At what strain along [100] under uniaxial stress does the volume per atom of ZrHfSi2 (P4/mmm) reach 18.913 Å³, within 0.005 Å³? We answer this with PBEsol calculations in VASP 6.6.1. Keep the available settings in mind. They are 0, +1, +2 and +3 %, and nothing in between.

At 0 %, the first run gives 18.822 Å³. With the value too low, we look to what we know: stretching a crystal usually gives it more volume. This points to +2 %, which gives 18.892 Å³. The linear estimate from the last two runs is about +2.6 %. The nearest setting is +3 %. There we get 18.914 Å³. Good, that is within the tolerance. No more runs are needed.